The target was an electron affinity of 3.76 eV, within 0.08 eV, and the candidates were 10 films with (110) faces. I calculated them one at a time with HSE06 in VASP 6.6.1. All structures had been relaxed with LDA first, and the calculations here were done on those.

For each candidate, the band gap from earlier calculations is shown in the table.

```
candidate	crystal structure	film	band gap (eV)
ZnTe(110)	zinc blende	4.2 Å	3.3
AlP(110)	zinc blende	7.7 Å	2.1
InSb(110)	zinc blende	11.4 Å	1.2
ScAlN2(110)	P4/mmm	8.5 Å	2.6
InAlN2(110)	I-42d	6.6 Å	2.2
BeSe(110)	zinc blende	7.2 Å	3.4
ZnGeAs2(110)	–	8 Å, As at the surface	0.9
CdO(110)	zinc blende	14.2 Å	1.3
AlSb(110)	zinc blende	19.5 Å	1.2
ZnSe(110)	zinc blende	7.9 Å	3.1
```

For films with (110) faces, a larger band gap had mostly gone with a smaller electron affinity in earlier results. I chose candidates with that in mind. The first candidate was AlP(110), and its electron affinity came out as 4.18 eV. That was too high, so I took a crystal with a larger band gap next: ScAlN2(110), with a band gap of 2.6 eV. It gave 1.61 eV. Joining the last two results with a straight line gave about 2.2 eV for the band gap needed. I picked InAlN2(110) (2.2 eV), the nearest one left, and got 3.77 eV. With this crystal inside the tolerance, the search was complete after three runs.